We sought the strain along [100] under uniaxial stress at which the product of resistivity and mean free path of MoSi2 (I4/mmm) reaches 53.229 ×10⁻¹⁶ Ω m², within 0.100 ×10⁻¹⁶ Ω m², using PBEsol calculations in VASP. Runs can be carried out only at 0, +0.75, +1.5 and +2.25 %, with no intermediate settings.

Starting at 0 %, we obtain 51.623 ×10⁻¹⁶ Ω m². With the first run placed at one end of the range of settings and its result too low, all remaining candidates lie on a single side. Among them, +1.5 % comes next, and it gives 54.214 ×10⁻¹⁶ Ω m². The linear estimate based on the last two runs is about +0.93 %, and the closest setting that can be used, +0.75 %, gives 53.168 ×10⁻¹⁶ Ω m². The result lies close enough to 53.229 ×10⁻¹⁶ Ω m² to fall within the tolerance, and no further runs are needed.